I have 11 crystals of space group F-43m to choose from and want one with a density of 12.31 g/cm³, within 0.30 g/cm³. The density is calculated with PET-OMat-S in UPET 0.3.1, candidate by candidate. The table below gives the mean atomic mass of each candidate, which is known in advance.

| candidate | mean atomic mass (u) |
|---|---|
| HfPd5 | 118.43 |
| MgSc4ZnO8 | 28.39 |
| HfSiO4 | 45.10 |
| TaTeS | 113.54 |
| Hf5SiN8 | 73.76 |
| LaZnTlMoO6 | 60.06 |
| InCuPtPb | 145.16 |
| LiInCo4Se8 | 70.66 |
| KNbZnWO6 | 47.72 |
| CdFe5O8 | 37.12 |
| ScAlCdAg | 73.05 |

Earlier results for crystals of space group F-43m show that those with a higher mean atomic mass mostly have a higher density. I use this to guide my choice. For LaZnTlMoO6, the first crystal I calculate, the result is 7.63 g/cm³. The value falls short of the target, so I move to TaTeS, whose mean atomic mass of 113.54 u is higher. The calculation gives 7.59 g/cm³. Contrary to the rule of thumb, TaTeS takes the value further from the target. Evidently the mean atomic mass does not decide everything, and I continue. To bring the value up, I go to a crystal with a higher mean atomic mass: InCuPtPb (145.16 u). It gives 12.26 g/cm³. That matches the target of 12.31 g/cm³, and I stop after three runs.